## Which crystal fits? A target maximum zone-centre phonon frequency without LO shift among crystals that contain oxygen

There are 12 crystals that contain oxygen to choose from. We look for one with a maximum zone-centre phonon frequency without LO shift of 558.5 cm⁻¹, within 20.0 cm⁻¹. The maximum zone-centre phonon frequency without LO shift is calculated with PBEsol in VASP 6.6.1, one candidate at a time. We start from known values. The table shows the mean nearest-neighbour distance of each candidate, taken from earlier calculations.

```
candidate,structure,mean nearest-neighbour distance (Å)
SrBiSbO6,P312,2.0827
CaMgSi2O6,R-3,1.8562
AlInO3,I4/mcm,1.9384
Li4I2O,I4/mmm,2.2052
WTeO6,P4/mmm,1.8968
Na2TaNbO6,Pmm2,2.0622
NaPbO2,P4/mmm,2.2690
LiPbBO4,I-4,1.6325
HfGeN2O,I4mm,1.8915
MgCrO4,I4_1/amd,1.7176
Ba2ZrTiO6,P4mm,2.1387
BaSrTiO4,I4mm,2.1554
```

Earlier results for crystals that contain oxygen show a trend. Those with a larger mean nearest-neighbour distance mostly have a lower maximum zone-centre phonon frequency without LO shift. We use this to choose the next candidate.

AlInO3 is calculated first. Its maximum zone-centre phonon frequency without LO shift is 880.4 cm⁻¹. The last result is too high. We therefore try Li4I2O, whose mean nearest-neighbour distance of 2.2052 Å is larger. This gives 568.1 cm⁻¹. This is the crystal we were looking for. The search stops here.